Which of 10 crystals of space group Cm has a band gap of 1.479 eV, within 0.020 eV? Candidates were calculated one after another with PBEsol+D3 in GPAW 26.7.0. For the geometries, we relied on an earlier relaxation with PBE+D3(BJ).

For every candidate, the mean atomic mass is available beforehand, as listed below.

```
candidate     mean atomic mass (u)
GaIn3Se4                        91
SiGeP2                          41
In6Te2Se3S                     101
BiSb3Te5Se                     129
AlB3P2N2                        19
Bi2Sb2Te3Se3                   128
As4P3Br3                        63
Se3S5                           50
In2SeS                          85
InSb3Te5Se                     120
```

In earlier results for crystals of space group Cm, those with a higher mean atomic mass were mostly found to have a smaller band gap, and the candidates were selected accordingly.

Starting with In6Te2Se3S, we obtain a band gap of 0.205 eV. Next, AlB3P2N2 was chosen for its lower mean atomic mass of 19 u, since the previous value was too low. It yields 1.482 eV. This crystal is therefore the one sought, and the search ended after two runs.